**Solving for the strain along [100] under uniaxial stress at which BaCaZr2O6 (Imm2) reaches a target volume per atom**

The question is at which strain along [100] under uniaxial stress the volume per atom of BaCaZr2O6 (Imm2) reaches 14.18 Å³. A tolerance of 0.01 Å³ is allowed. Calculations with PET-OMat-S in UPET 0.3.1 answer it. The available settings are -2.25, -1.5, -0.75 and 0 %. No others can be used.

At 0 %, the first run yields 14.28 Å³.

The value so far is too high. We know that stretching a crystal usually gives it more volume. The next setting is therefore -1.5 %. It gives 14.18 Å³.

This matches the target of 14.18 Å³ within the tolerance. The search ends after two runs.